Screening crystals that contain arsenic for a target band gap

The task is to find, among 12 crystals that contain arsenic, a crystal whose band gap is 3.747 eV, with a tolerance of 0.040 eV. Each candidate is calculated in turn using HISS+SOC in the unnamed code. Before these calculations, the structures were relaxed with r2SCAN.

The candidates, with their known mean atomic mass, are listed in the following table.

| candidate | mean atomic mass (u) |
|---|---|
| CuPbAsO4 (P-1) | 58.52 |
| In5Sb2As3 (Imm2) | 104.24 |
| Ga3B2As5 (R3m) | 60.54 |
| Ga2InAs2P (P3m1) | 72.51 |
| InAs (zinc blende) | 94.87 |
| W3As4 (I4/mmm) | 121.60 |
| Al5SbAs3P (R3m) | 51.24 |
| In2AsN (P3m1) | 79.64 |
| In2SbAs (Pmn2_1) | 106.58 |
| In5SbAs3P (R3m) | 95.16 |
| AlGa3InAs5 (R3m) | 72.56 |
| Ga5SbAs3P (R3m) | 72.61 |

Since earlier results for crystals that contain arsenic show the band gap mostly to be smaller when the mean atomic mass is higher, the candidates are chosen with this in mind.

The first candidate is In2AsN, whose band gap comes out as 0.000 eV. As the result lies below the target, the next choice is CuPbAsO4, with a lower mean atomic mass of 58.52 u. It gives 3.725 eV. The result fits the target, so this is the crystal in question. In all, two runs were made.